# Picking a crystal from crystals of space group Cmcm to match a set longitudinal speed of sound

I want to find, among 11 crystals of space group Cmcm, one with a longitudinal speed of sound of 3.1 km/s within 0.1 km/s. Each candidate is calculated separately with MACE-MPA-0 in MACE.

For each candidate I already know the mean nearest-neighbour distance from earlier calculations:

| candidate | mean nearest-neighbour distance (Å) |
|---|---|
| MgHf2O5 | 2.032 |
| MgVO3 | 1.858 |
| CdIrO3 | 2.089 |
| YTlGe | 3.026 |
| VCdO3 | 1.901 |
| Ba2SrO3 | 2.671 |
| YRe2GeC | 2.219 |
| YMgGe | 2.878 |
| CaSeO4 | 1.791 |
| CsYHgS3 | 2.753 |
| BaMgSO | 2.339 |

Earlier results for crystals of space group Cmcm show that those with a larger mean nearest-neighbour distance mostly have a lower longitudinal speed of sound. I use this to choose the next candidate.

I begin with MgHf2O5 and get a longitudinal speed of sound of 5.5 km/s. The value is too high, so the next candidate is YTlGe, with a larger mean nearest-neighbour distance of 3.026 Å. It yields 3.1 km/s. This crystal is the answer, and I need no further candidates.